I searched 10 films that contain indium for a surface energy of 0.366 J/m², with a tolerance of 0.020 J/m², calculating one candidate at a time with r2SCAN in VASP.

Here is the mean nearest-neighbour distance for each candidate, taken from earlier calculations:

| candidate | crystal structure | film | mean nearest-neighbour distance (Å) |
|---|---|---|---|
| AlInAs2(11-20) | R3m | 8.4 Å | 2.485 |
| AlInSbP(11-20) | R3m | 6.4 Å | 2.466 |
| InSb(110) | zinc blende | 4.6 Å | 2.793 |
| Sc2AlIn3N6(010) | C2/m | 14.4 Å | 2.151 |
| AlIn2As2P(010) | Imm2 | 12.5 Å | 2.491 |
| AlIn2SbP2(010) | Imm2 | 8.6 Å | 2.518 |
| In3Sb2As(010) | Imm2 | 6.8 Å | 2.726 |
| Al3GaIn2As3P3(010) | Cm | 18.2 Å | 2.406 |
| Al2InBi2As(010) | Cm | 4.5 Å | 2.554 |
| Al2InBP4(11-20) | P3m1 | 9.4 Å | 2.213 |

In earlier results for films that contain indium, the ones with a larger mean nearest-neighbour distance mostly had a lower surface energy, which is what I used here.

The first run, on In3Sb2As(010), gives 0.492 J/m². This is too high, so a crystal with a larger mean nearest-neighbour distance is next: InSb(110), with 2.793 Å. It gives 0.373 J/m². This is the one, and the search ends here.